Among 10 crystals that contain zinc, I searched for one whose band gap equals 1.7 eV to within 0.1 eV, using PBE calculations in Quantum ESPRESSO 7.5, one candidate at a time. The crystal structures had been relaxed with PBEsol before these calculations. The mean atomic mass of each candidate is already known and is listed in the following table.

<table>
<tr><th>candidate</th><th>structure</th><th>mean atomic mass (u)</th></tr>
<tr><td>LaZnNi2</td><td>P6_3/mmc</td><td>80.42</td></tr>
<tr><td>Zn3Pd3GeSn</td><td>Pm</td><td>88.34</td></tr>
<tr><td>HfTaZnRe</td><td>F-43m</td><td>152.76</td></tr>
<tr><td>ZnInB4</td><td>Pmmm</td><td>37.24</td></tr>
<tr><td>MgZnSiSnO6</td><td>R3</td><td>33.25</td></tr>
<tr><td>MgZnCd2Te4</td><td>P3m1</td><td>103.11</td></tr>
<tr><td>ZnCdSiO4</td><td>Imma</td><td>38.55</td></tr>
<tr><td>Zn4CdS5</td><td>R3m</td><td>53.42</td></tr>
<tr><td>ZnS</td><td>zinc blende</td><td>48.72</td></tr>
<tr><td>Zn4HgAs3</td><td>P4/mmm</td><td>85.86</td></tr>
</table>

I picked the next candidate using a trend seen in earlier results for crystals that contain zinc, where those with a higher mean atomic mass mostly have a smaller band gap.

Starting with LaZnNi2, I obtain 0.0 eV. Since the result falls short of the target, the next candidate has a lower mean atomic mass. I took MgZnSiSnO6 (33.25 u) and obtained 2.7 eV. Linearly, the last two results suggest a mean atomic mass of roughly 50.72 u. The nearest remaining candidate, ZnS (48.72 u), gives 2.2 eV. From a linear estimate based on the last two results, the target corresponds to a mean atomic mass near 64.19 u. The closest remaining candidate is Zn4CdS5, with 53.42 u. Its result is 1.7 eV. The search therefore ends here, with this crystal as the one sought.